**Screening crystals of the Cu3Au type that contain bismuth for a target density**

Among 13 crystals of the Cu3Au type that contain bismuth, a crystal with a density of 12.9 g/cm³, within 0.2 g/cm³, was sought. Candidates were calculated one after another with PBE in VASP.

Each candidate's mean atomic mass was available in advance and is shown in the table below.

```
candidate,mean atomic mass (u)
OsBi3,204.3
IrBi3,204.8
Bi3O,160.7
BiSb3,143.6
BiSe3,111.5
CsBi3,190.0
Re3Bi,191.9
ReBi3,203.3
B3Bi,60.4
BiAs3,108.4
BiP3,75.5
BeBi3,159.0
Ru3Bi,128.0
```

Earlier results for crystals of the Cu3Au type that contain bismuth showed that those with a higher mean atomic mass mostly had a higher density, and this guided the choice of candidates.

The first candidate was B3Bi, whose density came out as 7.1 g/cm³.

Since the result was too low, the next candidate was chosen with a higher mean atomic mass. This was BiSb3 (143.6 u), which gave 8.3 g/cm³.

This was too low, so a crystal with a higher mean atomic mass was tried next: IrBi3, with a mean atomic mass of 204.8 u. It gave 13.2 g/cm³.

A straight line through the last two results placed the target at a mean atomic mass of about 201.1 u. Of the remaining candidates, ReBi3 came nearest, with 203.3 u, and gave 13.1 g/cm³.

With this result the crystal being looked for had been found, after four runs.